Exercise: which of 10 films with (100) faces that contain oxygen has an electron affinity of 4.613 eV, within 0.100 eV? The electron affinity is calculated with PBEsol in the unnamed plane-wave code, one candidate at a time.

Each candidate's band gap is known from earlier calculations and is shown in the table.

| candidate | crystal structure | film | band gap (eV) |
|---|---|---|---|
| Sr2ZnCu2S2O2(100) | I4/mmm | 7.9 Å | 0.821 |
| LaTaSiGeO8(100) | I-4m2 | 10.4 Å | 2.588 |
| TeO2(100) | P4_12_12 | 7.3 Å | 2.900 |
| ZrHfO4(100) | Pmmn | 7.2 Å | 3.530 |
| BiVO4(100) | I4_1/amd | 3.7 Å | 3.244 |
| AlGa2InO6(100) | – | 13 Å, Al at the surface | 1.970 |
| CaSO4(100) | Cmcm | 10.5 Å | 5.690 |
| ZrTiO4(100) | I-4m2 | 7.8 Å | 3.016 |
| MgZn4O5(100) | I-4 | 7.2 Å | 1.308 |
| KLaTiO4(100) | P4/nmm | 3.8 Å | 3.678 |

Earlier results for films with (100) faces that contain oxygen show that those with a larger band gap mostly have a smaller electron affinity. We use this to choose the next candidate. First we calculate LaTaSiGeO8(100). This gives 4.348 eV. The result lies below the target. So we turn to AlGa2InO6(100), which has a smaller band gap of 1.970 eV. Its value is 4.639 eV. This is the crystal sought. We found it after two runs.